To find which of 8 crystals of two elements comes within 0.600 Å³ of a volume per atom of 21.451 Å³, I ran PET-OMAD-S+D3(BJ) in UPET 0.3.1 for one candidate at a time.

Below is the mean atomic mass of each candidate, which is already known.

\begin{tabular}{lrr}
\hline
candidate & structure & mean atomic mass (u) \\
\hline
ZnTe & zinc blende & 96.5 \\
C11F7 & C2/m & 14.7 \\
ZnO & zinc blende & 40.7 \\
ZnSe & zinc blende & 72.2 \\
ZnS & zinc blende & 48.7 \\
PbF4 & I4/mmm & 56.6 \\
CdTe & zinc blende & 120.0 \\
AlN & rock salt & 20.5 \\
\hline
\end{tabular}

Earlier results for crystals of two elements point to a rule that holds for most of them: a higher mean atomic mass goes with a larger volume per atom. The candidates were picked on that basis.

First candidate: ZnO, giving 11.584 Å³. That is too low, so the next candidate has a higher mean atomic mass: ZnSe, at 72.2 u. It gives 21.663 Å³. That meets the target of 21.451 Å³, and the search stops after two runs.